The aim is to find, among 8 crystals of space group P31m, a crystal whose formation energy is -0.4216 eV/atom within 0.0070 eV/atom. Each candidate is calculated in turn with rev-vdW-DF2 in VASP. Earlier calculations give the volume per atom of each candidate, as listed below.

```
candidate    volume per atom (Å³)
Ga5InSe9                   22.979
Mn2As3P2Cl3                21.093
Sn3Se5S                    25.741
Mg3ICl5                    24.934
B3SbN2                     13.776
Pt3TeSe5                   21.405
Mn2As3P2Br3                22.520
Ni2SbPS6                   18.991
```

Within crystals of space group P31m, volume per atom and formation energy mostly move in opposite directions in earlier results, with a larger volume per atom giving a lower formation energy. This guides which candidate comes next.

1. The first calculation, for Mn2As3P2Cl3, gives -0.3208 eV/atom.
2. Since the value is too high, Mn2As3P2Br3 follows, with its larger volume per atom of 22.520 Å³. The result is -0.2152 eV/atom.
3. Mn2As3P2Br3 goes the wrong way, which shows that volume per atom is not all that matters. The search continues from here. Since the value is too high, Ga5InSe9 follows, with its larger volume per atom of 22.979 Å³. The result is -0.4255 eV/atom.

Its result matches the target of -0.4216 eV/atom within the tolerance, and the search stops after three runs.